Objective: identify which of 16 crystals that contain chromium has a formation energy of -1.572 eV/atom, within 0.060 eV/atom. The formation energy is calculated for one candidate at a time with PBEsol in the unnamed plane-wave code. The candidates and their mean nearest-neighbour distance, as obtained in earlier calculations:

| candidate | structure | mean nearest-neighbour distance (Å) |
|---|---|---|
| VCrO4 | Pmn2_1 | 1.8687 |
| V8Cr | I4/mmm | 2.5246 |
| TiCrSb2 | P-3m1 | 2.7108 |
| Cr3Ge2 | P-6m2 | 2.3295 |
| Cr3AgN | P-4m2 | 2.0921 |
| CrSbO3 | R3c | 1.9842 |
| CrN | rock salt | 2.0249 |
| VCrAs2 | Pmc2_1 | 2.3858 |
| CrSi2 | P6_222 | 2.4530 |
| Ta8Cr | I4/mmm | 2.7593 |
| CrNi3 | I4/mmm | 2.4437 |
| Ti3CrN4 | P-6m2 | 2.0756 |
| CrMo3N4 | P-3m1 | 2.1079 |
| ThCr2B6 | Immm | 1.9472 |
| TiCr2 | P6_3/mmc | 2.5028 |
| Hf4VCr2N7 | C2/m | 2.1334 |

In earlier results for crystals that contain chromium, crystals with a larger mean nearest-neighbour distance mostly also had a higher formation energy, and this is used to direct the search. The search begins with CrSi2, which gives -0.468 eV/atom. Since the value exceeds the target, the search moves to a smaller mean nearest-neighbour distance. CrSbO3, at 1.9842 Å, gives -1.558 eV/atom. The search is complete: the crystal sought has been identified after two runs.